Problem: at which thickness of a hydrogen-capped film with (111) faces does the band gap of Si (diamond) reach 0.712 eV, to within 0.010 eV? We answer this with PBEsol calculations in VASP. Keep in mind that calculations are available only at 9.5, 12.6, 15.8 and 18.9 Å, so the answer has to be one of these settings.

At 12.6 Å, the first calculation yields 0.856 eV.

This is too high, and one run does not tell us which way to go. A second run at 15.8 Å gives 0.774 eV.

Not far enough yet. A run further along, at 18.9 Å, yields 0.711 eV.

This meets the target of 0.712 eV within the tolerance, so no further runs are needed.